### CdTe (zinc blende): which strain along [110] under uniaxial stress gave the band gap we were after

The question was at which strain along [110] under uniaxial stress the band gap of CdTe (zinc blende) would reach 0.778 eV, within 0.004 eV, and we answered it with PBEsol+D3 calculations in SIESTA. Only the settings 0, +0.8, +1.6 and +2.4 % are admissible for the calculations.

We started at 0 % and got 0.863 eV. That first run, at the outermost setting, gave a value that was too high. Nothing lay past it, so we went the other way to +1.6 %, and the result was 0.804 eV. From the last two runs, a linear estimate gave about +2.31 %. We could not run exactly there, so we took +2.4 % and got 0.777 eV. This was close enough to 0.778 eV, so no further runs were needed.